## A search among crystals that contain nickel for a crystal with a given mean nearest-neighbour distance

Which of 9 crystals that contain nickel has a mean nearest-neighbour distance of 2.70 Å, within 0.02 Å? We answer this by calculating one candidate at a time with r2SCAN in VASP. We already know the mean atomic mass of all candidates, as listed here.

| candidate | mean atomic mass (u) |
|---|---|
| KNiPS4 (P4_2/mnm) | 36.71 |
| HfNb2NiSi4 (Pm) | 66.92 |
| Ca2NiWO6 (I4/m) | 41.87 |
| NiMo (WC type) | 77.32 |
| NiCuPd4Sn2 (Pmmm) | 98.17 |
| FeNi (WC type) | 57.27 |
| YAl4Ni3 (Im-3m) | 46.61 |
| In3CoNi2 (Cmmm) | 86.80 |
| Ni2SiGe (Pmc2_1) | 54.53 |

The choice is guided by earlier results for crystals that contain nickel. In those, crystals with a higher mean atomic mass mostly show a larger mean nearest-neighbour distance. We begin with Ni2SiGe. Result: 2.29 Å. Since we are below the target, we move to a higher mean atomic mass. In3CoNi2, at 86.80 u, gives 2.59 Å. The value falls short of the target. A candidate with a higher mean atomic mass is NiCuPd4Sn2 (98.17 u), and its result is 2.70 Å. The search is complete: this is the crystal we were after, found after three runs.